I wanted the biaxial strain in the (001) plane at which Ba2LaCu3O7 (Pmmm) has a density of 6.600 g/cm³, to within 0.020 g/cm³. To find it, I ran PET-MAD-S 1.6 in UPET. Runs are possible at -2, -1, 0, +1 and +2 % and at no other settings.

At 0 % the result is 6.666 g/cm³. The result so far is too high. Since stretching a crystal usually lowers its density, I moved to +2 %, which gives 6.503 g/cm³. Drawing a straight line through the last two results puts the target near +0.8 %. So next is +1 %, giving 6.587 g/cm³. This meets the target of 6.600 g/cm³ within the tolerance, and I stopped after three runs.